Selecting from crystals that contain oxygen by minimum direct gap

The search covers 13 crystals that contain oxygen and seeks a minimum direct gap of 3.2 eV, within 0.2 eV, using r2SCAN in the unnamed code for one candidate after another. The candidates and their known mean atomic masses are as follows.

```
candidate  structure  mean atomic mass (u)
TiO2            Pbcn                    27
Hf3TiO8         Cmmm                    59
ZnO           P6_3mc                    41
La2ScGaO6       C2/m                    49
KAlO2       P4_12_12                    25
BaTiO3          P4mm                    47
La2ZrPbO6        R32                    67
InGaZnO4         R3m                    45
NaAlO2      P4_12_12                    20
ScZnGaO4         R3m                    35
SiO2          C222_1                    20
MgCd2O3         P3m1                    50
MoO3            Pnma                    36
```

For crystals that contain oxygen, earlier results link a higher mean atomic mass to a smaller minimum direct gap in most cases. The choice of the next candidate follows this trend.

The first result, for ZnO, is 1.1 eV. The result falls short of the target. The search moves to a lower mean atomic mass and takes KAlO2 (25 u), which gives 4.6 eV. Since the value lies above the target, the search picks MoO3, whose mean atomic mass of 36 u is higher. It gives 0.4 eV. A straight line through the last two results reaches the target at a mean atomic mass near 29 u. Nearest among those left is TiO2 (27 u), with a result of 3.1 eV. The search ends here, after four runs, with this crystal as the answer.